The mean nearest-neighbour distance of GeSiC2 (P3m1) should come to 1.903 Å, within 0.001 Å. I searched for the biaxial strain in the (0001) plane that does this, using PET-OMat-S+D3(BJ) in UPET. The calculations can only be done at -1, 0, +1 and +2 %, so those are the values to pick from.

First I tried 0 %. The result was 1.911 Å.
The value is too high. From physics, stretching a crystal usually moves its atoms apart. So the next run uses −1 %. The result is 1.903 Å.
This lies within the tolerance of the target. The search took two runs.